Searching crystals of space group Cm that contain nitrogen for a target mean nearest-neighbour distance

We search 14 crystals of space group Cm that contain nitrogen for a mean nearest-neighbour distance of 2.1554 Å, within 0.0200 Å, calculating one candidate at a time with SevenNet-0 in SevenNet 0.13.0.

For every candidate, the mean atomic mass is known in advance:

```
candidate	mean atomic mass (u)
GaPN2O	28.9
Ge4SN4O	39.5
Ga2InBN4	40.1
Al2Ga3InAs5N	63.9
Y2Al3BN6	29.5
YScGa2N4	41.2
Y3Sc2BN6	37.6
YSc4Al2N7	30.1
TaNb5C3N3	60.3
Al2In3BN6	41.1
AlGa5Sb5N	83.2
AlGa2In3N6	49.6
Al4In4P7N	49.9
YSc4Ga2N7	36.2
```

For crystals of space group Cm that contain nitrogen, previous calculations show a trend: the mean atomic mass and the mean nearest-neighbour distance mostly rise together. A higher mean atomic mass therefore suggests a larger mean nearest-neighbour distance.

First comes YSc4Al2N7, whose mean nearest-neighbour distance is 2.1247 Å. To raise the result, we choose YSc4Ga2N7, whose mean atomic mass of 36.2 u is higher. The calculation gives 2.1689 Å. With a value this close to the target of 2.1554 Å, this crystal is the answer, found after two runs.